Which number of layers brings the ionisation energy of WS2 (P6_3/mmc) to 5.206 eV? We accept results within 0.020 eV. Each run is done with CP2K at the PBEsol level. The geometries come from an earlier relaxation with rev-vdW-DF2. The list of possible settings is fixed: 1, 2, 3 and 5 layers. Runs at other settings are not possible.

Run 1 is at 2 layers and gives 5.391 eV. The value is above the target. To find the direction, a second run is made at 3 layers. The result is 5.273 eV. We moved in the right direction but fell short. So we go on to 5 layers. The result is 5.213 eV. This matches 5.206 eV within the tolerance. No further runs are needed.